YNi (Pnma): finding the biaxial strain in the (001) plane that gives the wanted in-plane stress

Using MACE-MPA-0 in MACE 0.3.16, I searched for the biaxial strain in the (001) plane at which YNi (Pnma) has an in-plane stress of -1.81 GPa, within 0.20 GPa. Keep in mind that calculations could only be done for -1.6, -0.8, +0.8 and +1.6 %.

The first run, at +1.6 %, gives 1.49 GPa. So far the result is too high, and more stretching needs more tensile stress. That points to +0.8 %, and running it gave 0.77 GPa. Drawing a straight line through the last two points puts the target near -2.07 %. At -1.6 %, the closest setting available, the result is -1.69 GPa. Close enough: the result is within tolerance, and three runs were needed in total.